I want to find the biaxial strain in the (0001) plane at which Al4Se3S (P3m1) has a volume per atom of 23.23 Å³, within 0.10 Å³. For this I use PBE+D3(BJ) in VASP. The runs I have available cover -3, -1.5, 0, +1.5 and +3 % and nothing in between.

The first run, at +1.5 %, gives 24.20 Å³. I have a value that is too high. Because stretching a crystal usually gives it more volume, the next setting to try is −1.5 %, and it yields 23.16 Å³.

That is within the tolerance, so I stop here. Interpolated between the runs, the setting for exactly 23.23 Å³ comes to about −1.30 %.